Calculations with PBE+D4, run in the unnamed code, are used here to find which of 8 crystals that contain tellurium has a band gap of 2.5 eV, within a tolerance of 0.1 eV, testing one candidate at a time. The mean atomic mass of every candidate is already known and is listed in the table below.

| candidate | structure | mean atomic mass (u) |
|---|---|---|
| Li2Te | antifluorite | 47.16 |
| BiTe | rock salt | 168.29 |
| Ge2Sb2Te5 | P-3m1 | 114.09 |
| ZnTe | zinc blende | 96.49 |
| LiInTe2 | chalcopyrite | 94.24 |
| Sb2Te3 | tetradymite | 125.26 |
| SnTe | rock salt | 123.16 |
| MoTe2 | P6_3/mmc | 117.05 |

Among crystals that contain tellurium, a higher mean atomic mass has mostly gone together with a smaller band gap in earlier results, and the search makes use of this.

The calculation for ZnTe, the first candidate, gives 1.3 eV.

Too low, so we move to a lower mean atomic mass. The choice is Li2Te, whose mean atomic mass is 47.16 u, and its result is 2.5 eV.

This is close enough to the target of 2.5 eV, so this crystal is the one the search was looking for, found after two runs.